## Adjusting share of Zn replaced by Mg to reach a set mean nearest-neighbour distance for Zn3CdSe4 (P-43m)

Search over the share of Zn replaced by Mg for Zn3CdSe4 (P-43m), target mean nearest-neighbour distance 2.494 Å, tolerance 0.005 Å. Method WC, program SIESTA 5.4.2. Runs can be set up at 0, 33.3, 66.7 and 100 %. Intermediate settings are not possible.

At 33.3 % the first run gives 2.516 Å. Above target. To find the direction, a second run at 66.7 %: 2.534 Å. That step went the wrong way. At 0 % the result is 2.496 Å. That meets the target 2.494 Å within tolerance. Search stopped after three runs.

All runs described above are listed below in the order they were made.

```
share replaced (%)  mean nearest-neighbour distance (Å)
33.3                                              2.516
66.7                                              2.534
0                                                 2.496
```